The question addressed here is which of 14 crystals of three elements reaches a minimum direct gap of 0.580 eV, with a tolerance of 0.100 eV. It is answered by calculating the minimum direct gap with PBE in SIESTA 5.4.2, candidate by candidate.

The mean nearest-neighbour distance of each candidate is known from earlier calculations and is listed below.

| candidate | structure | mean nearest-neighbour distance (Å) |
|---|---|---|
| KClO3 | Pnma | 1.80 |
| YCuO2 | R-3m | 1.96 |
| Mg3ZnSe4 | R-3m | 2.75 |
| HfSn3O8 | Cmmm | 2.10 |
| TiSiO4 | F-43m | 1.67 |
| TiNiSi | half-Heusler | 2.42 |
| ScGaN2 | P-4m2 | 2.04 |
| InCu7O4 | C2/m | 1.91 |
| YIn2N3 | P-3m1 | 2.40 |
| VCoSi | half-Heusler | 2.35 |
| Cd2HgS3 | I-4m2 | 2.56 |
| ZrTiSe4 | P2_1/m | 2.65 |
| ZnBe3O4 | I-42m | 1.71 |
| SrCa3O4 | R-3m | 2.45 |

Among crystals of three elements, earlier results indicate that a larger mean nearest-neighbour distance mostly goes with a smaller minimum direct gap. The choice of candidates follows this trend. Calculated first, HfSn3O8 gives a minimum direct gap of 1.182 eV. That is too high, so the next candidate has a larger mean nearest-neighbour distance: VCoSi, at 2.35 Å. It gives 1.069 eV. With the value too high, SrCa3O4 is chosen next for its larger mean nearest-neighbour distance of 2.45 Å. The calculation returns 3.761 eV. The result for SrCa3O4 moved away from the target, contrary to the rule of thumb, which shows that the mean nearest-neighbour distance alone does not decide the outcome. The search continues. With the value too high, ZrTiSe4 is chosen next for its larger mean nearest-neighbour distance of 2.65 Å. The calculation returns 0.334 eV. Linear estimation from the two latest results points to a mean nearest-neighbour distance near 2.64 Å. The remaining candidate closest to this is Cd2HgS3 (2.56 Å), for which the result is 0.626 eV. This lies within the tolerance around the target of 0.580 eV, so this crystal is the one sought. The search required five runs.